A wanted effective hole mass among crystals of three elements

Among 11 crystals of three elements, I want one whose effective hole mass is 0.462 mₑ, within 0.050 mₑ. I run PBEsol in GPAW, one candidate after another. Each candidate's band gap, taken from earlier calculations, is shown below.

| candidate | band gap (eV) |
|---|---|
| CaReH9 (P6_3/mmc) | 3.00 |
| GaCuS2 (P6_3/mmc) | 0.95 |
| CsRb3Se6 (Cm) | 0.68 |
| Ge3Te2S (Cm) | 0.43 |
| Al3BiO6 (R3) | 2.61 |
| Rb2MnTe2 (Ibam) | 0.75 |
| Mg3ZnO4 (C2/m) | 3.21 |
| KTlBr2 (P-3m1) | 3.03 |
| CaCu2Se2 (P-3m1) | 0.66 |
| Ca3PN (Pm-3m) | 0.74 |
| LiScS2 (R-3m) | 1.34 |

For crystals of three elements, I know from earlier results that the effective hole mass is mostly larger when the band gap is larger. I pick candidates accordingly.

Ca3PN comes first. It gives 0.236 mₑ. Below target. The next choice is LiScS2, with a larger band gap of 1.34 eV, giving 0.488 mₑ. This is the crystal I was looking for.